Among 8 crystals of space group R3m, we look for one whose effective hole mass is 0.528 mₑ, give or take 0.020 mₑ, using r2SCAN+D3(BJ) in the unnamed code to calculate one candidate after another. The table shows the minimum direct gap for every candidate, taken from earlier calculations.

| candidate | minimum direct gap (eV) |
|---|---|
| ZnSnSe2 | 0.85 |
| BiSbTe2S | 0.35 |
| InBiS3 | 1.52 |
| GaInTeSe | 0.96 |
| InBiTe3 | 1.10 |
| Rb4CdAsP | 1.09 |
| In2AsP | 0.52 |
| InBiSe3 | 1.11 |

Earlier results for crystals of space group R3m show that those with a larger minimum direct gap mostly have a larger effective hole mass. This guides the choice of the next candidate.

We begin with InBiTe3. Its effective hole mass comes out as 0.407 mₑ.

The result is too low. Aiming higher, we pick a candidate with a larger minimum direct gap, namely InBiSe3 with 1.11 eV, and obtain 0.531 mₑ.

This crystal meets the target, and the search stops here.